This search looks for the biaxial strain in the (0001) plane giving NaRhO2 (R-3m) a volume per atom of 11.51 Å³, with a tolerance of 0.02 Å³. Each run is a PBE calculation in SIESTA 5.4.2. The set-up allows 0, +1, +2 and +3 % only, so any answer has to come from one of these.

Starting at +3 %, the result is 11.65 Å³. Because stretching a crystal usually gives it more volume, and the current value is too high, +2 % is the setting to try next. It gives 11.52 Å³. Inside the tolerance, so no further runs are needed. Two runs in all.